The strain along [010] under uniaxial stress at which the uniaxial stress of HfTiN (Pmn2_1) reaches 2.317 GPa, within 0.200 GPa, is sought. It is determined by calculations with r2SCAN in VASP. Runs are limited to the following settings: -1.6, -0.8, +0.8 and +1.6 %.

The first run, at -0.8 %, gives -1.081 GPa. So far the value is too low. It is known that more stretching needs more tensile stress, and the search is therefore moved to +0.8 %, where 1.016 GPa results. On a straight line through the last two results the target lies near +1.79 %. This is approximated by +1.6 %, which gives 2.296 GPa. With this result inside the tolerance, the search is complete after three runs.